The problem is to find the pressure at which the mean nearest-neighbour distance of YMg3Si2 (P6/mmm) reaches 2.7960 Å, within 0.0009 Å. Calculations with PBEsol in GPAW 26.7.0 are used to answer it. Runs may be carried out at 0, 0.5, 1 and 1.5 GPa, and at no other settings.

Starting at 0 GPa, we obtain 2.8019 Å.

Because pressure usually brings the atoms closer together, a result that is too high tells us on which side of the current setting to look. The next run uses 0.5 GPa and yields 2.7954 Å.

This agrees with the target within the tolerance, and the search concludes.

For reference, interpolation between the runs gives about 0.454 GPa as the setting for exactly 2.7960 Å.